The aim was to find the share of In replaced by Al at which the density of InAs (zinc blende) reached 5.485 g/cm³, within 0.080 g/cm³. This was done with LDA calculations in SIESTA. The calculations were restricted to the settings 0, 25, 50, 75 and 100 %, and no other values were accessible.

The first run, at 50 %, gave 4.861 g/cm³. The value was too low. Since one run alone did not show which way to go, a second run followed at 25 %, giving 5.312 g/cm³. The result had moved towards the target but fell short, and the next run, at 0 %, gave 5.689 g/cm³. The target of 5.485 g/cm³ lay between the results for 0 % and 25 %, which were neighbouring settings, but neither result was within the tolerance. The closer of the two was 25 %, with 5.312 g/cm³. A straight line between the two results reached the target at about 14 %.